Using UPET with PET-OMat-S, we search for the strain along [100] under uniaxial stress at which Li3PO4 (Pmn2_1) reaches a volume per atom of 9.82 Å³, within 0.01 Å³. Calculations are available only at the following settings: -3, -2, -1 and 0 %.

We start at -3 % and obtain 9.78 Å³.
The value so far is too low. Since stretching a crystal usually gives it more volume, the next setting should lie on the side this indicates, so we try -2 %. It gives 9.83 Å³.
With this, the target of 9.82 Å³ is met within the tolerance, and the search is complete.